Among 10 titanium-doped crystals that contain silicon, we look for one with a substitution energy of 1.34 eV ± 0.10 eV. Candidates are calculated one by one with PBE in VASP.

Known changes in volume per atom from earlier calculations, one per candidate:

| candidate | crystal structure | defect | change in volume (%) |
|---|---|---|---|
| SrCa2MgSi2 | P2_1/c | Ti-doped, cell of 24 atoms | −2.932 |
| TaSiC2 | P3m1 | Ti-doped, +1.5% biaxial strain in the (0001) plane, cell of 32 atoms | −0.406 |
| NbNiSi | half-Heusler | Ti-doped, cell of 24 atoms | −0.688 |
| Hf5Si3N | P6_3/mcm | Ti-doped, cell of 36 atoms | −0.863 |
| ZrSiO4 | I-4m2 | Ti-doped, −3.6% biaxial strain in the (001) plane, cell of 30 atoms | −1.640 |
| TaWSi4 | C2/m | Ti-doped, cell of 36 atoms | −0.293 |
| Sc2Si2O7 | C2/m | Ti-doped, cell of 33 atoms | −0.813 |
| SrNbRu2Si2 | P4mm | Ti-doped, cell of 24 atoms | −0.251 |
| ScVSi2S2 | P4mm | Ti-doped, cell of 24 atoms | 1.012 |
| W3MoSi7Ge | Amm2 | Ti-doped, cell of 24 atoms | 0.358 |

Earlier calculations on titanium-doped crystals that contain silicon show changes in volume per atom and substitution energies mostly moving in opposite directions: a larger change in volume per atom tends to come with a lower substitution energy. The search relies on this.

The first calculation, for Ti-doped SrNbRu2Si2, gives a substitution energy of −1.07 eV. The last result is below the target, so Ti-doped SrCa2MgSi2 follows, whose change in volume per atom of −2.932 % is smaller. It yields 1.37 eV. That matches the target of 1.34 eV, and the search among the crystals stops here.